# Finding the biaxial strain in the (0001) plane that gives TiSiC2 (P3m1) a chosen band gap

My aim was to find the biaxial strain in the (0001) plane for which the band gap of TiSiC2 (P3m1) comes to 0.99 eV with an accuracy of 0.01 eV. I did this with LDA in GPAW. For the geometry of each crystal I used structures relaxed earlier with PBEsol. I could only run the calculations at -1.5, 0, +1.5 and +3 %.

For a starting point I chose 0 %. This gave 1.09 eV.

The value was above the target, but with only one run I did not know in which direction to change the setting. I therefore tried +3 % next and got 1.17 eV.

That step took me further from the target. I therefore went to the other side and calculated at -1.5 %, getting 0.99 eV.

Since this lies within the tolerance, I took it as the final result and stopped.

Here are all the runs described above, in the order in which I carried them out.

| strain (%) | band gap (eV) |
|---|---|
| 0 | 1.09 |
| 3 | 1.17 |
| -1.5 | 0.99 |